Let us find, among 9 single layers, one whose ionisation energy is 6.11 eV within 0.10 eV. We calculate the candidates one by one with PBE0@PBE in GPAW. A relaxation with rVV10 provided the crystal structures for these calculations. From earlier calculations we already know the band gap of every candidate:

\begin{tabular}{lr}
\hline
candidate & band gap (eV) \\
\hline
WTe2 & 2.193 \\
WMoTe4 & 2.159 \\
SnS2 & 2.996 \\
Ge3SnI8 & 3.297 \\
GeS & 3.082 \\
Ge2BrN & 2.238 \\
MoTe2 & 2.209 \\
Bi4Se3S3 & 2.289 \\
InBiI2Br4 & 3.790 \\
\hline
\end{tabular}

To choose the next candidate, we use a trend from earlier results for single layers: where the band gap is larger, the ionisation energy is mostly higher too.

The first candidate is MoTe2. Its ionisation energy comes out as 5.36 eV. Since the result is too low, SnS2 comes next. Its band gap of 2.996 eV is larger. The calculation gives 7.75 eV. Drawing a straight line through the last two points, we expect the target near a band gap of 2.456 eV. The closest candidate left is Bi4Se3S3, at 2.289 eV. Its result is 6.14 eV. This crystal fits the target, and the search is done.